### The transverse speed of sound of crystals with the rock-salt structure compared with a target value

Among 11 crystals with the rock-salt structure, a crystal with a transverse speed of sound of 3.4 km/s, within 0.1 km/s, is sought. Calculations with PBEsol in the unnamed code are carried out for one candidate after another.

The following table gives the known mean atomic mass of each candidate.

```json
[
  {"candidate": "MgO", "mean atomic mass (u)": 20},
  {"candidate": "YAs", "mean atomic mass (u)": 82},
  {"candidate": "TiAs", "mean atomic mass (u)": 61},
  {"candidate": "GeTe", "mean atomic mass (u)": 100},
  {"candidate": "GeO", "mean atomic mass (u)": 44},
  {"candidate": "BaS", "mean atomic mass (u)": 85},
  {"candidate": "SnTe", "mean atomic mass (u)": 123},
  {"candidate": "LaSb", "mean atomic mass (u)": 130},
  {"candidate": "HfC", "mean atomic mass (u)": 95},
  {"candidate": "GdBi", "mean atomic mass (u)": 183},
  {"candidate": "PbTe", "mean atomic mass (u)": 167}
]
```

A trend known from earlier results for crystals with the rock-salt structure was used: a higher mean atomic mass mostly goes with a lower transverse speed of sound.

The search begins with SnTe, which gives 2.2 km/s. Since the value is too low, a candidate with a lower mean atomic mass is chosen. YAs (82 u) gives 3.1 km/s. A straight line through the last two results puts the target at a mean atomic mass of about 68 u. Of the remaining candidates, TiAs comes closest with 61 u, and it gives 3.3 km/s. TiAs meets the target with 3.3 km/s, after three runs.